For In2SbAs (P-4m2), we look for the pressure at which the volume per atom comes to 31.6 Å³, allowing a deviation of 0.2 Å³. Each run uses RPBE in SIESTA 5.4.2. Calculations are available only at the following settings: 0, 1.5, 3 and 4.5 GPa.

We begin at 0 GPa and obtain 34.7 Å³. The value so far is too high. Because pressure lowers the volume per atom, the next setting should lie on the side this indicates, so we try 1.5 GPa. It gives 33.4 Å³. Fitting a straight line to the last two results puts the target at roughly 3.6 GPa. Running at 3 GPa, the nearest setting, gives 32.4 Å³. The linear estimate from the last two runs is about 4.2 GPa. Taking the nearest setting, 4.5 GPa, we find 31.5 Å³. Since this result is within the tolerance of the target, no further run is needed.